## Searching crystals of space group R-3m for a target elastic constant C33

The question here is which of the 9 crystals of space group R-3m comes to an elastic constant C33 of 341.8 GPa, to within 20.0 GPa. Calculations are done one candidate at a time, with PET-OMAD-S in UPET. The table below lists the volume per atom of each candidate, taken from earlier calculations.

| candidate | volume per atom (Å³) |
|---|---|
| Ca4Cu2PbBi | 25.336 |
| AgInTe2 | 26.113 |
| K4CdBi2 | 45.667 |
| TaNb4C5 | 11.014 |
| LiCoSe2 | 16.170 |
| Sc4AlN5 | 10.560 |
| KPb3 | 32.145 |
| Sc6AlN7 | 10.722 |
| CsYTe2 | 37.700 |

Earlier work on crystals of space group R-3m suggests that their volumes per atom and elastic constants C33 mostly move in opposite directions, a larger volume per atom going with a lower elastic constant C33. That guided the selection here.

The search begins with Sc6AlN7, whose elastic constant C33 comes out at 427.9 GPa. To bring the value down, a candidate with a larger volume per atom is needed. LiCoSe2, whose volume per atom is 16.170 Å³, gives 72.5 GPa. Draw a straight line through the last two results. It reaches the target near a volume per atom of 12.042 Å³. The closest remaining candidate is TaNb4C5 (11.014 Å³), and it gives 411.6 GPa. The search ended without a match. On the results gathered and the rule that guided the search, the wanted crystal should have a volume per atom between 11.014 Å³ and 16.170 Å³, but none of the untried candidates falls in that range. The closest result was that of TaNb4C5, at 411.6 GPa.